We search for the pressure at which the lattice parameter b of Se (C2/m) equals 3.8598 Å within 0.0010 Å, using PBE+D3 in CP2K. Runs can only be done at 0, 0.5, 1 and 2 GPa. Nothing in between is available.

The search begins at 2 GPa, with a result of 3.8375 Å. The value so far is too low. Since pressure usually shortens the lattice parameters, the next run moves to 1 GPa, which gives 3.8468 Å. A straight line through the two latest runs crosses the target at about -0.40 GPa. The run at 0 GPa, nearest to this, gives 3.8658 Å. Joining the last two results by a straight line gives about 0.32 GPa for the target. At 0.5 GPa, the nearest setting, the result is 3.8592 Å. This meets the tolerance, which ends the search after four runs.